Search over share of S replaced by Se for a chosen lattice parameter a of MgHgS2 (R3m)

For MgHgS2 (R3m), the share of S replaced by Se is varied until the lattice parameter a reaches 4.35 Å within 0.01 Å. Each run is a PET-OMat-S calculation in UPET 0.3.1. Results are available for 0, 16.7, 83.3 and 100 %, and nowhere in between.

A first calculation at 0 % yields 4.14 Å. With the first run at an extreme setting and a result below the target, there is no room to go further out. The search continues with 16.7 % and obtains 4.18 Å. Drawing a straight line through the last two results puts the target near 88 %. The closest setting on offer, 83.3 %, gives 4.32 Å. The last two runs, joined by a straight line, point to about 98 %. The nearest setting available is 100 %, and it gives 4.35 Å. Since this lies within the tolerance of the target, no further runs are needed.